Among 11 crystals of space group I-4m2, we look for one with a basal-plane product of resistivity and mean free path of 10.47 ×10⁻¹⁶ Ω m², to within 0.40 ×10⁻¹⁶ Ω m². Candidates are calculated one after another with PBEsol in the unnamed code.

Previous calculations supply the volume per atom for all candidates. They are collected in the following table.

| candidate | volume per atom (Å³) |
|---|---|
| TiAgRu2 | 14.4 |
| TiGa2Ag | 15.9 |
| Zr2Mo2CN | 14.1 |
| CoCuRhMo | 12.5 |
| Cu2PtRh | 13.0 |
| BaMgGa3 | 23.0 |
| BaMgAl3 | 24.4 |
| PdPtGe | 16.2 |
| BaMgIn3 | 28.5 |
| TiGaAgRu | 14.8 |
| HfPtRuSi2 | 15.2 |

Guide for the search: in earlier results for crystals of space group I-4m2, a larger volume per atom mostly came with a larger basal-plane product of resistivity and mean free path.

First comes PdPtGe, whose basal-plane product of resistivity and mean free path is 17.60 ×10⁻¹⁶ Ω m². The result is too high. With a smaller volume per atom of 12.5 Å³, CoCuRhMo is next and gives 7.37 ×10⁻¹⁶ Ω m². A straight line through the last two results puts the target at a volume per atom of about 13.6 Å³. Of the remaining candidates, Zr2Mo2CN comes nearest, at 14.1 Å³, and gives 11.28 ×10⁻¹⁶ Ω m². This is too high, so the next candidate has a smaller volume per atom: Cu2PtRh, at 13.0 Å³. It gives 8.57 ×10⁻¹⁶ Ω m². Outcome of the search: no crystal found. The guiding rule, applied to the data collected, narrows the volume per atom of the wanted crystal to the range from 13.0 Å³ to 14.1 Å³. No candidate left untried has a volume per atom inside it. Closest so far: Zr2Mo2CN, at 11.28 ×10⁻¹⁶ Ω m².